This search looks for the biaxial strain in the (001) plane that gives AlGa2In3Sb6 (Cm) a mean nearest-neighbour distance of 2.7205 Å, with a tolerance of 0.0020 Å. All runs use PBEsol in VASP. The available settings are limited to -1.5, -0.75, 0, +0.75 and +1.5 %.

The first run, at 0 %, gives 2.7071 Å. So far the value was too low. The next setting, +1.5 %, lies on the side indicated by the fact that stretching a crystal usually moves its atoms apart. Its result was 2.7216 Å. The value is close enough to the target, so no further run is needed. The search took two runs.